We're looking among 10 crystals that contain aluminium for one with a band gap of 3.481 eV, to within 0.100 eV. We work through them one by one, using PBE in Quantum ESPRESSO. Let's start from what we have: the formation energy of every candidate, known from earlier calculations.

```
candidate     structure  formation energy (eV/atom)
LaLuAl2O6         P-3m1                       −3.14
CrAlO3              R3c                       −2.44
LaYAlGaO6            R3                       −2.94
Al2GaInCd2O8         Pm                       −1.87
Al3CuIr            P3m1                       −0.59
TiTaAl6            Cmmm                       −0.37
Al3Ni2             R-3m                       −0.12
Nb2AlCo           F-43m                        0.04
Al2GaP2N          I-4m2                       −0.59
YAlN2               R3m                       −1.15
```

Here's a helpful pattern: among crystals that contain aluminium, the formation energy and the band gap tend to move in opposite directions. A higher formation energy mostly means a smaller band gap.

1. Starting with Al3CuIr, the result is 0.000 eV.
2. This is too low. A crystal with a lower formation energy is next. This is LaLuAl2O6, with a formation energy of −3.14 eV/atom. It gives 3.417 eV.

So this is the crystal we were looking for.